# A target Debye temperature among crystals that contain boron

Using PBEsol in the unnamed code, we calculate the Debye temperature of 13 crystals that contain boron one at a time until one lies within 20 K of 795 K. For guidance we use the mean atomic mass, which is known for all candidates:

| candidate | mean atomic mass (u) |
|---|---|
| TlCu2BSe4 (I-4) | 82 |
| BN (wurtzite) | 12 |
| LaAg3B2 (P6/mmm) | 81 |
| Al2GaB3P6 (P3m1) | 28 |
| In2BSb3 (Imm2) | 101 |
| MoB (I4_1/amd) | 53 |
| MoB2 (P6/mmm) | 39 |
| Al2B4Sb2AsP3 (Cm) | 42 |
| Ga3BSb3N (Cm) | 75 |
| GaBSb2 (P3m1) | 81 |
| Al3BAsP3 (Pmm2) | 32 |
| TaVB4 (Pmma) | 46 |
| GaBP2 (R3m) | 36 |

Within crystals that contain boron, earlier results show that the Debye temperature is mostly lower when the mean atomic mass is higher. Candidates are chosen with this in mind.

Starting with MoB, we get 762 K. This is too low, so the next candidate has a lower mean atomic mass: TaVB4, with 46 u. It gives 815 K. This crystal meets the target of 795 K, and the search stops here.